### Screening of crystals of space group R3 for a chosen formation energy

This search covers 9 crystals of space group R3. It looks for a formation energy of -1.8505 eV/atom, within 0.0700 eV/atom. Each run is an LDA calculation in VASP for a single candidate. For each candidate, the mean nearest-neighbour distance was calculated earlier. The table below collects these values.

\begin{tabular}{lr}
\hline
candidate & mean nearest-neighbour distance (Å) \\
\hline
ScAlGa2Se6 & 2.5081 \\
SnPbBi2O6 & 2.1673 \\
MgSnBi2O6 & 2.0877 \\
HfTiNi2O6 & 1.9414 \\
HfTiPt2O6 & 2.0184 \\
GaIn2BiO6 & 2.0562 \\
HfTiPd2O6 & 1.9954 \\
Co3RuSi3Ge & 2.3155 \\
Ni3PtSi4 & 2.3452 \\
\hline
\end{tabular}

Earlier results cover crystals of space group R3. Within this group, the formation energy is mostly higher when the mean nearest-neighbour distance is larger. This trend guides the next choice.

The first candidate is Co3RuSi3Ge. Its formation energy comes out as -0.5914 eV/atom.

The value lies above the target. So the next candidate should have a smaller mean nearest-neighbour distance. HfTiPt2O6 is chosen, at 2.0184 Å. Its result is -2.0317 eV/atom.

Linear estimate: mean nearest-neighbour distance of about 2.0558 Å. Nearest remaining candidate: GaIn2BiO6, at 2.0562 Å. Result: -1.8706 eV/atom.

The condition is fulfilled by this crystal. No further candidates are examined.